**Exercise: screening crystals of space group R3 that contain oxygen for a target minimum direct gap**

Problem: which of 11 crystals of space group R3 that contain oxygen has a minimum direct gap of 2.118 eV, within 0.100 eV? We calculate the minimum direct gap one candidate at a time, with LDA in FLEUR. The crystal structures were relaxed beforehand with PBE. The mean atomic mass of each candidate is already known. It is listed below.

```
candidate  mean atomic mass (u)
AlBi3O6                      75
ScIn3O6                      49
GaIn3O6                      51
TaNbCu2O6                    50
LuAl2GaO6                    39
ScAl2GaO6                    26
Mg2TiSiO6                    22
ScAlGa2O6                    31
Li2TaSbO6                    41
Sc2AlBiO6                    42
ScAl2BiO6                    40
```

For crystals of space group R3 that contain oxygen, earlier results link the mean atomic mass to the minimum direct gap. A higher mean atomic mass mostly comes with a smaller minimum direct gap. The search follows this trend.

The search begins with LuAl2GaO6, which gives 3.659 eV.

The result exceeds the target. The next candidate should have a higher mean atomic mass. We take GaIn3O6, whose mean atomic mass is 51 u, and obtain 1.162 eV.

From the last two points, a straight line predicts a mean atomic mass of roughly 46 u. The nearest remaining crystal is ScIn3O6, with 49 u. It yields 2.003 eV.

The result falls short of the target. The next candidate should have a lower mean atomic mass. We take Sc2AlBiO6, whose mean atomic mass is 42 u, and obtain 2.580 eV.

The results so far, together with the rule that guided the search, place the wanted crystal at a mean atomic mass between 42 u and 49 u. None of the untried candidates has a mean atomic mass in that range. The closest result was that of ScIn3O6, at 2.003 eV. The search therefore ends here without a match.